To find which of 9 crystals that contain tungsten has a formation energy within 0.05 eV/atom of -0.48 eV/atom, I calculated the candidates in turn with r2SCAN, using VASP. Earlier calculations give the mean nearest-neighbour distance for each candidate, as follows:

```
candidate   structure  mean nearest-neighbour distance (Å)
ReW3O12            Cm                                 1.82
TiVW2C2            Pm                                 2.08
HfVWC3           P3m1                                 2.16
TaCrWN3          P3m1                                 2.12
TaNbW2S5O3         Cm                                 2.15
NbWSi4           Amm2                                 2.59
VWC2             Pmm2                                 2.15
TiWSiGe          Pmm2                                 2.61
RuW3Mo2          Amm2                                 2.68
```

From what we already know about crystals that contain tungsten, a higher formation energy usually comes with a larger mean nearest-neighbour distance. That guided the next pick.

I started with TiWSiGe, whose formation energy came out at -0.17 eV/atom.

The result exceeded the target, and a candidate with a smaller mean nearest-neighbour distance was chosen, NbWSi4 at 2.59 Å. This gave -0.11 eV/atom.

NbWSi4 moved the result away from the target despite its mean nearest-neighbour distance, which shows that mean nearest-neighbour distance isn't the whole story. The search went on from there. To bring the value down, HfVWC3 is next, as its mean nearest-neighbour distance is smaller (2.16 Å). The result is -0.50 eV/atom.

So this one fits, and I did not need to look further.